Using VASP with LDA, we search for the pressure that brings the minimum direct gap of AlIn2As2P (Cm) to 1.01 eV within 0.02 eV. The accessible settings are restricted to 0, 1.5, 3 and 4.5 GPa.

We begin at 0 GPa and obtain 0.66 eV. Since the first run used an end setting and fell short, the remaining candidates lie on one side only. The next run, at 1.5 GPa, gives 0.78 eV. A straight line through the last two runs reaches the target at about 4.4 GPa. The nearest available setting, 4.5 GPa, gives 1.00 eV. This is within tolerance of the target, and no further runs are needed.